The strain along [010] under uniaxial stress at which Si9SnC2 (Cm) reaches a target volume per atom

We look for the strain along [010] under uniaxial stress at which the volume per atom of Si9SnC2 (Cm) reaches 16.77 Å³ within 0.02 Å³, and answer this with LDA calculations in SIESTA. The available settings are -3, -2, -1 and 0 %, and no others.

Our first run uses 0 % and returns 16.99 Å³. The current result is too high. It is known that stretching a crystal usually gives it more volume. The search accordingly steps to −1 %, where the value becomes 16.90 Å³.

Drawing a straight line through the last two results, we expect the target at about −2.4 %. The nearest setting, −2 %, yields 16.81 Å³. Continuing in the same direction, we calculate at −3 % and get 16.72 Å³. The search ends without a match. Between −3 % and −2 % the results pass 16.77 Å³, but neither is close enough. The best of them is −2 %, which gives 16.81 Å³. Interpolating linearly between the two results gives roughly −2.4 % for the target.